Calculations with WC in SIESTA 5.4.2 were used to find the biaxial strain in the (001) plane that brings the band gap of BaZr2PbO6 (Amm2) to 3.269 eV within 0.010 eV. All crystal structures were relaxed beforehand with PBEsol. Calculations are available only at -2.4, -1.2, 0, +1.2 and +2.4 %.

The initial calculation at 0 % yields 3.245 eV. The value is too low. To determine the direction of change, a second run at +2.4 % was made, which gives 3.102 eV. Moving in the opposite direction, to -1.2 %, gives 3.302 eV. The target of 3.269 eV lies between the results for the neighbouring settings -1.2 % and 0 %, but neither is within the tolerance. The closest is 0 %, with 3.245 eV. Linear interpolation between the two results reaches the target at about -0.5 %.